Which biaxial strain in the (0001) plane gives GeSb4Te7 (P-3m1) a strain normal to the plane of -1.15 %, to within 0.30 %? Runs with rev-vdW-DF2 in VASP settle the question. Only the settings -2.4, -1.2, +1.2 and +2.4 % are available for runs.

At +2.4 %, the first calculation yields -2.54 %. The current value is too low. From physics we know that a crystal that is stretched in a plane usually gets thinner across it, so -1.2 % is the sensible next choice. It yields 1.36 %. The last two runs, joined by a straight line, suggest about +1.1 %. The closest available choice is +1.2 %, and it yields -1.28 %. The value is within the tolerance, and the search ends after three runs.

The table below lists every run described above, in the order in which they were made.

| strain (%) | normal strain (%) |
|---|---|
| 2.4 | -2.54 |
| -1.2 | 1.36 |
| 1.2 | -1.28 |